Finding the biaxial strain in the (11-20) plane that gives InGaZnO4 (R3m) a target volume per atom

We ask at which biaxial strain in the (11-20) plane the volume per atom of InGaZnO4 (R3m) reaches 11.43 Å³, within 0.02 Å³, and answer with r2SCAN calculations in VASP. Runs are available at -3, -2, -1 and 0 % and at no other setting.

The first run, at 0 %, gives 11.72 Å³. With the value too high, the study turns to the side that the physics favours, because stretching a crystal usually gives it more volume. It runs -2 % and obtains 11.51 Å³. A straight line through the two latest points meets the target near -2.8 %. At -3 %, the closest available setting, we obtain 11.42 Å³. This falls inside the tolerance, and no further run is needed.

We collect all runs in the following table, in the order in which they are made.

| strain (%) | volume per atom (Å³) |
|---|---|
| 0 | 11.72 |
| -2 | 11.51 |
| -3 | 11.42 |